Here we look for a crystal with an effective hole mass of 1.95 mₑ, within 0.02 mₑ, among 8 crystals of space group P3m1. One candidate at a time is calculated with r2SCAN using GPAW.

Here is the band gap of every candidate, taken from earlier calculations:

```
candidate    band gap (eV)
Si5GeC6              2.150
Cd5HgS6              1.084
Ga2InP3              1.383
HfSi2C3              0.836
Ca2Mg4Bi3Sb          1.141
ZrSi2C3              0.352
LaScO3               3.974
TiSi2C3              0.895
```

Since earlier results for crystals of space group P3m1 show that a larger band gap mostly comes with a larger effective hole mass, the band gap gives us a hint about where to look.

As a first try, Cd5HgS6 gives 0.38 mₑ. This is too low, so a crystal with a larger band gap is taken next: LaScO3, with 3.974 eV. It gives 1.96 mₑ. That value is close enough to the target of 1.95 mₑ, and this crystal is the one the search was after. It took two runs.